Of 12 crystals that contain gallium, one is sought whose band gap comes to 0.539 eV, within 0.040 eV. Each candidate is calculated in turn with PBE+D3 in VASP 6.6.1. The crystal structures were relaxed with PBE+D3(BJ) beforehand.

The mean atomic mass of each candidate is already known:

| candidate | mean atomic mass (u) |
|---|---|
| GaB3P2N2 (P2_1/m) | 24.01 |
| GaTe (C2/m) | 98.66 |
| GaInS2 (R3m) | 62.17 |
| GaIn3Se2S2 (Pm) | 79.53 |
| Ga8Se7S (Cm) | 71.42 |
| GaTe (P6_3/mmc) | 98.66 |
| GaS (P6_3mc) | 50.89 |
| GaTlTeSe (R3m) | 120.17 |
| GaInS2 (P6_3mc) | 62.17 |
| GaIn3Se4 (P3m1) | 91.26 |
| GaIn3Se3S (Pm) | 85.39 |
| GaInSeS (P3m1) | 73.89 |

Among crystals that contain gallium, a higher mean atomic mass has mostly gone with a smaller band gap in earlier results, and the search uses this as a guide.

The calculation for GaInS2 (R3m) comes first and yields 0.954 eV. Since the value lies above the target, GaIn3Se2S2 is chosen next for its higher mean atomic mass of 79.53 u. It yields 0.540 eV. The result lies within the tolerance, so this crystal is the one sought. The search took two runs.